This entry searches for the biaxial strain in the (0001) plane at which the in-plane stress of Mg4TeSeS2 (P3m1) is 0.683 GPa, allowing 0.100 GPa. PBEsol calculations in GPAW 26.7.0 supply the values. Runs are possible only at the following settings: -2, -1, +1 and +2 %.

The first run, at +2 %, gives 1.246 GPa. The value so far is too high. Since more stretching needs more tensile stress, the next run moves to +1 %, which gives 0.664 GPa. With this result inside the tolerance, the search is complete after two runs.